# Finding a crystal with a wanted formation energy among crystals that contain bismuth

There are 15 crystals that contain bismuth to choose from, and the one wanted has a formation energy of -1.475 eV/atom, to within 0.090 eV/atom. Its formation energy is found by calculations with PBEsol in VASP, done for one candidate after another.

The mean atomic mass of each candidate is already known and is listed in the table below.

```
candidate             mean atomic mass (u)
ScAlBiN3 (P3m1)                       53.8
AgBiSe2 (P3m1)                       118.7
Bi4S3O3 (P2/m)                        98.0
K3VBi2O9 (P4/mmm)                     48.7
YPtBi (half-Heusler)                 164.3
CrBiO3 (P4mm)                         61.8
CaMgMn2Bi4 (Pmm2)                    126.3
LiV4BiO12 (P-1)                       34.0
ScAu2BiO4 (P-3m1)                     89.0
Al2In2BiAs3 (R3m)                     89.7
BiSbO4 (P-4m2)                        65.8
Bi3As5Te6 (Pm)                       126.2
K2AgBiI6 (Fm-3m)                     115.6
Y2Bi3SbBr2O8 (I4mm)                   75.9
RbBiF4 (R-3m)                         61.7
```

Previous results for crystals that contain bismuth indicate that the formation energy is mostly higher where the mean atomic mass is higher. This relation guided the search.

Al2In2BiAs3 is calculated first, with a result of -0.147 eV/atom. Since the result is above the target, a crystal with a lower mean atomic mass is chosen next. This is LiV4BiO12, whose mean atomic mass is 34.0 u, and it gives -2.250 eV/atom. The last two results give a straight line. The target lies at a mean atomic mass of about 54.5 u. Of the candidates left, ScAlBiN3 is closest (53.8 u). It gives -0.723 eV/atom. A straight line through the two latest results points to a mean atomic mass near 44.0 u. The remaining candidate closest to this is K3VBi2O9 (48.7 u). The calculation yields -1.467 eV/atom. With this value inside the tolerance, this crystal is the one that was looked for.